Search over pressure for La (P6_3/mmc), target volume per atom 36.3 Å³ within 0.1 Å³, using MACE-MPA-0 in MACE. Choice of setting is restricted to 0, 0.5, 1 and 1.5 GPa.

Beginning at 1.5 GPa: 35.0 Å³. So far the value is too low. It is known that pressure lowers the volume per atom, so the next run uses 0.5 GPa and gives 36.3 Å³. This is within tolerance, and the search ends after two runs.